For ScAlIn2O6 (R3), the aim is to locate the strain along [1-100] under uniaxial stress at which the band gap equals 2.54 eV within 0.01 eV. The runs below were done with PBEsol in SIESTA. Calculations for this entry are available only at 0, +1, +2 and +3 %.

The first run, at +1 %, gives 2.51 eV. The value is too low so far, and with a single data point the direction is not yet known. The second run, at +2 %, comes out at 2.48 eV. By a linear estimate from the last two runs, the target should lie near 0.0 %. Using the closest available setting, 0 %, gives 2.55 eV. The result lies within the allowed deviation from the target, so the search ends after three runs.